There are 14 crystals of space group P4mm to choose from. We want one with a density of 13.6 g/cm³, give or take 0.3 g/cm³. Each candidate is calculated in turn with EAM in LAMMPS. Here are the candidates with their mean atomic mass, which is already known.

```
candidate     mean atomic mass (u)
Co2CuAg                       72.3
Co2NiCu4Pt                    78.2
CoNiPd2Pt2                   120.1
Fe2Co3Pt3                    109.2
Fe5Co4Ni3Pt2                  77.2
Cu3Ag3Au2                    113.5
Fe2Co3Pd3                     76.0
Ti4CoNiCu2                    54.5
Fe2Co3Ni3                     58.1
Ag2Au3Pt                     167.0
Au5Pd3                       163.0
Fe2Co3Ag3                     76.5
Au3Pt3W2                     193.0
Ni2PdPt                      104.7
```

Earlier results give a useful hint, at least for crystals of space group P4mm. The mean atomic masses and densities mostly move together. So a candidate with a higher mean atomic mass likely has a higher density.

The search begins with Fe2Co3Pt3. The calculation gives 14.6 g/cm³.

To bring the value down, we need a lower mean atomic mass. Ni2PdPt has 104.7 u and gives 13.6 g/cm³.

This crystal is the one that was sought, and the search stops.